### Finding the pressure that gives Te (Pm-3m) a chosen lattice parameter a

Using r2SCAN in VASP, I searched for the pressure at which Te (Pm-3m) has a lattice parameter a of 3.122 Å, with a tolerance of 0.003 Å. Only a fixed set of settings was available for the calculations, namely 0, 1, 2 and 4 GPa, so the answer has to be one of these.

Starting at 0 GPa gives a value of 3.189 Å.

It is known that pressure usually shortens the lattice parameters. As the result up to this point was too high, this pointed towards 1 GPa, which gave 3.171 Å.

A linear estimate based on the last two runs gives about 3.7 GPa. The nearest available setting is 4 GPa, and there the result is 3.124 Å.

This is close enough to 3.122 Å to meet the tolerance, and so the search ended.

The table below lists all of the runs described above, in the order in which they were carried out.

```
pressure (GPa),a (Å)
0,3.189
1,3.171
4,3.124
```